**KLaTi2O6 (P4/mmm): finding the share of O replaced by N that gives a target lattice parameter c**

We sought the share of O replaced by N at which the lattice parameter c of KLaTi2O6 (P4/mmm) reaches 7.97 Å, within 0.01 Å. The lattice parameter c was calculated with SevenNet-l3i5 in SevenNet. Only 0, 4.17, 8.33 and 16.67 % are available as settings for the runs.

A first calculation at 8.33 % yields 7.94 Å. Too low. The next run, at 4.17 %, shows which way to go: it gives 7.92 Å.

From a straight line through the last two results, the target lies at about 14.6 %. At 16.67 %, the closest setting, the value is 7.97 Å. The target was 7.97 Å, and this result is within the tolerance. The search ended after three runs.